Our aim was to find a candidate among 9 films with (001) faces with an electron affinity within 0.100 eV of 3.861 eV. The calculations were done one crystal at a time in SIESTA 5.4.2 with PBEsol. For each candidate, the band gap is known from previous calculations:

| candidate | crystal structure | film | band gap (eV) |
|---|---|---|---|
| YNbO4(001) | P2/c | 10.5 Å | 3.4 |
| SiGeSn(001) | C2/m | 10.7 Å, H-capped | 0.3 |
| SnO2(001) | rutile | 6.4 Å | 0.6 |
| BaLaYHfO6(001) | – | 9 Å, Y at the surface | 3.6 |
| ZnO(001) | rock salt | 4.3 Å | 1.1 |
| PbF2(001) | P4_12_12 | 12.1 Å | 4.0 |
| LuNbO4(001) | P2/c | 10.4 Å | 3.3 |
| NaF(001) | rock salt | 6.9 Å | 6.0 |
| SrMgO2(001) | Pnma | 10.8 Å | 3.0 |

For films with (001) faces, a larger band gap usually goes along with a smaller electron affinity, based on earlier results. This helped us choose the next candidate.

First we calculated SnO2(001): 6.285 eV. Since this is too high, the next candidate should have a larger band gap. We chose LuNbO4(001) (3.3 eV) and got 3.882 eV. This crystal fits the target of 3.861 eV, and the search ends after two runs.